So, for Si5SnC6 (P3m1): which biaxial strain in the (0001) plane brings its density to 4.14 g/cm³, to within 0.01 g/cm³? We'll work it out with PET-OMat-S, using UPET. Keep in mind that the choices are -2.4, -1.6, -0.8 and 0 %. We can't do a run at any other setting.

Starting at -0.8 %, we get 4.07 g/cm³. The value so far is too low, and we know that stretching a crystal usually lowers its density. That points us to -1.6 %, which gives 4.13 g/cm³. This result meets the target within the tolerance, and with two runs made, we're finished.